The thickness of a film with (100) faces is sought at which the work function of TaMnSi4 (C2/m) comes to 4.749 eV, within 0.009 eV. The work function is calculated with PBEsol in CP2K. Structural relaxation was done separately, with PBE. Runs can be made only at 3.9, 7.8, 11.7 and 15.6 Å.

Run 1 (3.9 Å): 4.615 eV. Since the first run already sat at an end of the range and came out too low, every remaining candidate lies on one side of it. Next: 7.8 Å. Result: 4.744 eV. The target is 4.749 eV, and this result is within the tolerance. Total: two runs.